Adjusting the biaxial strain in the (0001) plane to set the Fermi velocity of TiAl (WC type)

Calculations at the PBE level in VASP were used to locate the biaxial strain in the (0001) plane at which TiAl (WC type) attains a Fermi velocity of 2.80 ×10⁵ m/s, to within 0.01 ×10⁵ m/s. Runs can be carried out only at -1, 0, +1 and +2 %, with no intermediate settings.

We began at 0 %, which yields 2.90 ×10⁵ m/s. With the value above the target and only one point available, we added a run at +1 %, which yields 2.84 ×10⁵ m/s. The linear estimate based on the last two runs is about +1.7 %, and the closest setting that can be used, +2 %, gives 2.80 ×10⁵ m/s. This agrees with the target of 2.80 ×10⁵ m/s within the tolerance, and the search therefore ends here.